**Target Young's modulus among crystals that contain titanium**

Which of 15 crystals that contain titanium has a Young's modulus of 205.69 GPa, within 10.00 GPa? I calculate the Young's modulus with PET-OMat-S in UPET, one candidate at a time. For each candidate, the formation energy is available from earlier calculations:

| candidate | structure | formation energy (eV/atom) |
|---|---|---|
| TiNbCo4 | F-43m | -0.24 |
| TiAlCoIr | P4mm | -0.74 |
| HfTi5Cr2N8 | I4/mmm | -1.44 |
| TiWMoC2 | R3m | -0.28 |
| TiAl2 | fluorite | 0.22 |
| Ti6SiSnB | P-6 | -0.52 |
| TiAl2Ni3 | P-3m1 | -0.60 |
| Ti2NbMoC4 | R3m | -0.58 |
| TiMoN2 | P312 | -1.01 |
| TiNbW2Si4 | Pmm2 | -0.22 |
| TiNb3N4 | P-6m2 | -1.25 |
| HfTiN2 | P-3m1 | -1.48 |
| Ti4C3N | Pm-3m | -1.13 |
| TiTa3N2 | P3m1 | -1.00 |
| TiAlCu6 | Pmm2 | -0.12 |

For crystals that contain titanium, a higher formation energy has mostly gone with a lower Young's modulus in earlier results, and this guided my choice. Ti2NbMoC4 comes first, and its Young's modulus is 423.07 GPa. Too high, so next comes TiAl2 with a higher formation energy of 0.22 eV/atom, giving 42.58 GPa. The last two results, joined by a straight line, suggest a formation energy of about -0.12 eV/atom. I take TiAlCu6 (-0.12 eV/atom) as the nearest candidate left and get 126.93 GPa. Drawing a straight line through the last two results, I expect the target at a formation energy of about -0.44 eV/atom. Ti6SiSnB, with -0.52 eV/atom, is nearest and gives 196.29 GPa. With this result, the search is complete. This is the crystal I was after.